The goal is the pressure at which GaInO3 (C2/m) has a minimum direct gap of 1.48 eV, to within 0.02 eV. Runs use LDA in GPAW 26.7.0. Before these calculations, all structures had been relaxed with PBE. Runs are only possible at the settings 0, 2.5, 5 and 10 GPa.

At 10 GPa, the calculation gives 1.81 eV. 5 GPa is tried next and gives 1.60 eV. It was the only direction left, because the first run used an extreme setting and its value was too high. A linear estimate from the last two points puts the target near 2.1 GPa. We run at 2.5 GPa, the closest setting, and get 1.48 eV. That is close enough to the target of 1.48 eV, and no further runs are needed.